**Finding the strain along a shortest lattice vector under uniaxial stress that gives GaInS2 (single layer) the wanted electron affinity**

At which strain along a shortest lattice vector under uniaxial stress does the electron affinity of GaInS2 (single layer) come to 4.48 eV, within 0.01 eV? We answer this with PBE calculations in VASP. The workflow supports runs at -0.5, 0, +0.5 and +1 % and at no other settings.

Our first run is at 0 % and gives 4.43 eV. Too low so far. Since one run gives no direction, we add a run at +1 % and get 4.49 eV. That is within the tolerance, so the search stops here.